**Finding the pressure that gives CdSe (wurtzite) the wanted volume per atom**

For CdSe (wurtzite), the task is to tune the pressure until the volume per atom is 26.60 Å³ to within 0.20 Å³. The calculations were done with LDA in the unnamed plane-wave code. Keep in mind that runs are only possible at -2, -1, 0 and 2.1 GPa, so the answer has to be one of those settings.

I started at 2.1 GPa and got 26.22 Å³. The current value is too low, and pressure lowers the volume per atom. That makes 0 GPa the sensible next step. It gave 27.11 Å³. The target of 26.60 Å³ falls between the results for 0 GPa and 2.1 GPa, two neighbouring settings, yet neither one is close enough. 2.1 GPa comes nearest at 26.22 Å³. Interpolating linearly between them puts the target at roughly 1.2 GPa.